This page records a search among 14 point defects in crystals that contain barium for a substitution energy of -1.372 eV (tolerance 0.300 eV). Calculations were done one by one with PBEsol in the unnamed plane-wave code. The table below gives the change in volume per atom of each candidate, taken from earlier calculations.

```
candidate    crystal structure                      defect  change in volume (%)
BaN2                      C2/c  Se-doped, cell of 24 atoms                   4.9
BaCu3O4                   Cmmm  Au-doped, cell of 32 atoms                   1.4
BaFeO3                P6_3/mmc  Co-doped, cell of 30 atoms                  -0.2
BaTi2PbO6                 I4mm   N-doped, cell of 40 atoms                   0.8
Ba3SrMo4O16                 P1   N-doped, cell of 48 atoms                   0.2
BaInBO3F2                P-62c  Be-doped, cell of 48 atoms                   0.5
Ba3Zn2Au2P4              P-3m1  Cu-doped, cell of 44 atoms                  -0.5
Ba2ZrSnO6               P4/mmm  Cl-doped, cell of 40 atoms                   4.4
BaBiO3                     R-3  Ge-doped, cell of 30 atoms                  -4.8
Ba3SnO                   Pm-3m  Si-doped, cell of 35 atoms                  -0.8
Ba2SrSi6                   P-1  Rb-doped, cell of 36 atoms                   0.6
Ba2MgAs2                Cmc2_1  Rb-doped, cell of 30 atoms                   0.3
Ba2In2O5                  Ima2  Si-doped, cell of 36 atoms                  -2.9
Ba2ZrO4                 I4/mmm  Sr-doped, cell of 35 atoms                  -0.8
```

In earlier results for point defects in crystals that contain barium, the substitution energy is mostly higher when the change in volume per atom is larger. This trend guides the choice.

I started with N-doped BaTi2PbO6, which gives 5.073 eV. To bring the value down I chose Ge-doped BaBiO3, with a smaller change in volume per atom (-4.8 %). It gives -1.454 eV. This is the crystal I was looking for, so the search ends here.